For CsCl (CsCl type), the share of Cl replaced by Br is sought at which the lattice parameter a comes to 4.2242 Å, with a tolerance of 0.0080 Å. Each run is a PBEsol calculation in VASP 6.6.1. Calculations are available only at 0, 25, 50, 75 and 100 %.

The initial run is made at 25 % and gives 4.1203 Å. The result lies below the target. To find out which way to move, a second run is made at 0 %, giving 4.0711 Å. A linear estimate from the last two runs places the target near 78 %. The closest setting that can be used is 75 %, and it yields 4.2076 Å. Moving further in the same direction, to 100 %, gives 4.2468 Å. The search ends without a suitable setting. The target 4.2242 Å lies between the results for the neighbouring settings 75 % and 100 %, but neither falls within the tolerance. The closest is 75 %, with 4.2076 Å, and a straight line between the two results reaches the target at about 86 %.